Finding the uniaxial strain along z that gives BeTe (zinc blende) a target volume per atom

For BeTe (zinc blende), I want the uniaxial strain along z that puts the volume per atom at 22.40 Å³, within 0.07 Å³. The runs use PBE in the unnamed plane-wave code. Only the settings -3, -2.5, -1.5, 0, +1.5 and +3 % can be calculated here.

My first run is at 0 % and yields 22.71 Å³.
Because stretching a crystal usually gives it more volume and the current value is too high, the next setting to try is -1.5 %. It gives 22.37 Å³.
With this, the search is done. The result is within the tolerance, and it took two runs.
Between the runs, interpolation gives about -1.368 % for exactly 22.40 Å³.